### Finding a crystal of chosen minimum direct gap among crystals of four elements

One candidate at a time, the minimum direct gap of 13 crystals of four elements is calculated with mBJ in VASP 6.6.1 until one comes to 5.9 eV within 0.1 eV. Each structure had first been relaxed with PBEsol.

Each candidate's mean atomic mass is known in advance:

| candidate | structure | mean atomic mass (u) |
|---|---|---|
| Ta2Sn2Pb4O13 | Imm2 | 77.91 |
| Sr2HfSnO6 | P4/mmm | 56.84 |
| Sc2GaInO6 | Cm | 37.04 |
| AlInCdO4 | R3m | 45.46 |
| RbSO2F | P2_1/m | 33.70 |
| TiSnPb2O6 | Fm-3m | 67.70 |
| MgPbSeS | R3m | 85.63 |
| Mg3Zn2SnO6 | Cm | 34.86 |
| Ba2SrTi3O9 | Amm2 | 43.32 |
| AlGaIn2Se6 | P1 | 80.02 |
| MgSnBi2O6 | P4/mmm | 65.70 |
| Ti2SnPb3O9 | P4/mmm | 65.34 |
| Al3Ga3WO12 | R3 | 35.05 |

The choice is guided by earlier results for crystals of four elements: where the mean atomic mass is higher, the minimum direct gap is mostly smaller.

1. First comes TiSnPb2O6. Its minimum direct gap is 3.2 eV.
2. Below target. Next is RbSO2F, whose mean atomic mass is lower, at 33.70 u. It returns 5.9 eV.

The search ends with RbSO2F: 5.9 eV, within tolerance, after two runs.